### Target electronic permittivity in crystals of three elements

The question is which of 12 crystals of three elements reaches an electronic permittivity of 6.4, with a tolerance of 0.2. Candidates are calculated individually with PBEsol in Quantum ESPRESSO 7.5. Earlier calculations give the band gap for every candidate, as shown in the following table.

```
candidate         structure  band gap (eV)
Na3LiBr4              P-43m            4.2
YTlBr4                 Cmmm            2.8
AlBN2                Pmn2_1            4.0
Zn3SeS2              P6_3mc            1.6
KBaF3      cubic perovskite            4.4
Sr2ClF3                 R3m            5.9
NaSrSb         half-Heusler            1.6
Li6NCl3               P-3m1            2.1
CsSrF3                 R-3c            6.4
InH3O3               P6_3/m            2.6
Rb2SnCl6              Fm-3m            2.4
Zn2CdS3                P3m1            1.4
```

The candidates are crystals of three elements. For such crystals of three elements, earlier results link a larger band gap with a lower electronic permittivity in most cases. The choice relies on this link.

The search starts with CsSrF3, which gives 2.3. To bring the value up, Rb2SnCl6 is calculated next, with a smaller band gap of 2.4 eV. It yields 3.0. The value falls short of the target, so the search moves to a smaller band gap. Zn2CdS3, at 1.4 eV, gives 6.3. This crystal meets the target, which ends the search.